Which share of Ge replaced by Si gives Ge3SnO8 (P2) a density of 6.520 g/cm³, to within 0.060 g/cm³? We find out by calculating with PBEsol in Quantum ESPRESSO. We can only run calculations at 0, 33.3, 66.7 and 100 %, so those are the settings we have to work with.

Running first at 100 %, we get 5.261 g/cm³. Starting at an end of the range, we get a value that is too low. That leaves one direction to search in. 66.7 % comes next and gives 5.708 g/cm³. If we draw a straight line through the last two points, it reaches the target near 6 %. We run the closest available setting, 0 %, and get 6.496 g/cm³. This one lands close enough to 6.520 g/cm³, inside the tolerance, and the search ends.